Among 8 crystals of space group P2_13, I am looking for one with a volume per atom of 12.41 Å³, within 0.30 Å³. I calculate the volume per atom one candidate at a time with PBEsol in VASP 6.6.1. The following table lists the known mean atomic mass for each candidate.

| candidate | mean atomic mass (u) |
|---|---|
| ReGe | 129 |
| FeGe | 64 |
| IrSbSe | 131 |
| NbPdSe | 93 |
| AlNi | 43 |
| GaFe | 63 |
| IrSbS | 115 |
| IrSbTe | 147 |

Earlier results for crystals of space group P2_13 show that those with a higher mean atomic mass mostly have a larger volume per atom, and I used this to guide my choice. I started with NbPdSe. Its volume per atom comes out as 18.68 Å³. Above target, so the next candidate is AlNi, with a lower mean atomic mass of 43 u. It gives 11.99 Å³. The value is below the target. I therefore chose GaFe, with its higher mean atomic mass of 63 u, and got 12.57 Å³. I therefore ended the search here, since this is the crystal I set out to find.